The question is at what biaxial strain in the (0001) plane the mean nearest-neighbour distance of ZrAs (P6_3/mmc) reaches 2.7083 Å, to within 0.0010 Å. It is answered by calculations with PET-MAD-S 1.6 in UPET 0.3.1. Only -1, 0, +1 and +2 % are on offer as run settings.

Starting at -1 %, the result is 2.7015 Å. Because stretching a crystal usually moves its atoms apart, and the current value is too low, 0 % is the setting to try next. It gives 2.7090 Å. That is near enough to 2.7083 Å. Search finished after two runs. If one interpolates between the runs, the setting for exactly 2.7083 Å comes out near -0.09 %.